The aim here is to find the thickness of a film with (001) faces at which the minimum direct gap of TiO2 (I4_1/amd) equals 1.77 eV to within 0.01 eV. The calculations use PBEsol as implemented in VASP 6.6.1. Calculations are available only at 4.8, 7.2, 9.6 and 12 Å.

The search starts at 4.8 Å, where the result is 2.13 eV. A value that is too high at the extreme setting of the range leaves only one direction open. The search continued with 9.6 Å and obtained 1.79 eV. Since the last step did not go far enough, the setting is advanced to 12 Å, which yields 1.77 eV. The value falls within the tolerance, which ends the search after three runs.